Among 11 crystals of space group Pmmm that contain gallium, we are looking for a density of 6.5 g/cm³, within 0.2 g/cm³, calculating one candidate after another with MACE-MPA-0 in MACE 0.3.16.

For guidance we have the mean atomic mass of all candidates, as follows:

```
candidate  mean atomic mass (u)
GaPtRe2                     159
Zr4Al3Ga                     64
Ga2Ni3Ag3                    80
Ga3InN4                      48
Mn2AlGa                      52
YAl2GaN4                     34
TiNbGa2                      70
ScNbGa2                      69
BaMgGa4                      73
Ga2Co3Ag3                    80
Ti4Al3Ga                     43
```

Among crystals of space group Pmmm that contain gallium, a higher mean atomic mass has mostly gone with a higher density in earlier results, so that is our guide here. We began with TiNbGa2, whose density comes out at 7.2 g/cm³. That is too high, so we moved to a crystal with a lower mean atomic mass: Zr4Al3Ga, at 64 u. It gives 5.6 g/cm³. That is too low, so we moved to a crystal with a higher mean atomic mass: ScNbGa2, at 69 u. It gives 6.6 g/cm³. This is the one we were looking for, found after three runs.